Using PBEsol in VASP 6.6.1, the density of states near the Fermi level is calculated for candidates from a set of 12 films that contain cobalt, one after another, until one reaches 0.791 states/eV per atom within 0.020 states/eV per atom.

The table below lists the mean nearest-neighbour distance of each candidate, taken from earlier calculations.

```
candidate,crystal structure,film,mean nearest-neighbour distance (Å)
CoCu(10-10),P-3m1,6.5 Å,2.41
Ti2Co3Pt(110),–,"12 Å, Pt at the surface",2.42
ZrCoNiSi2(100),I-4m2,5.6 Å,2.32
VCo2Sn(110),Heusler,8.4 Å,2.39
AlFe2Co(110),P4/mmm,5.8 Å,2.39
Co3NiPd(001),–,"8 Å, Ni at the surface",2.36
CoPtSi2(001),P2_1,9.4 Å,2.34
FeCo2Pd2(100),C2/m,10.9 Å,2.46
FeCoPt(100),Imm2,6.6 Å,2.45
Cr3Co5W2(110),–,"9 Å, W at the surface",2.44
CoNiPt2Si2(11-20),R3m,3.8 Å,2.26
CoW(11-20),WC type,6.7 Å,2.47
```

Earlier results for films that contain cobalt indicate that the mean nearest-neighbour distance and the density of states near the Fermi level mostly rise together. Candidates with a larger mean nearest-neighbour distance are therefore expected to have a higher density of states near the Fermi level.

The calculation for CoW(11-20), the first candidate, gives 1.468 states/eV per atom. The value exceeds the target. The next choice is ZrCoNiSi2(100), which has a smaller mean nearest-neighbour distance of 2.32 Å, and the calculation gives 0.965 states/eV per atom. From the last two results, a linear estimate puts the target at a mean nearest-neighbour distance of about 2.27 Å. The best match among the remaining candidates is CoNiPt2Si2(11-20), with 2.26 Å. It gives 0.785 states/eV per atom. This is close enough to the target of 0.791 states/eV per atom, and the search among the crystals ends here.